Calculations with PBEsol, performed in Quantum ESPRESSO, are used to determine the share of Mg replaced by Ca at which Mg4OF6 (P4_2/nmc) attains an effective electron mass of 0.57 mₑ, within 0.01 mₑ. No settings other than 0, 12.5, 50, 75 and 100 % are accessible to calculation.

The search begins at 0 %, where the result is 0.47 mₑ.
The value from the first run was too low, and that run already used an extreme setting. So the search can only go one way. 12.5 % comes next and gives 0.48 mₑ.
The next run continues in the same direction, to 50 %, as the last step did not go far enough. It gives 0.51 mₑ.
The last step went the right way but not far enough, so the next run is made further on, at 100 %. It gives 0.57 mₑ.
This result lies within the tolerance, and the search ended.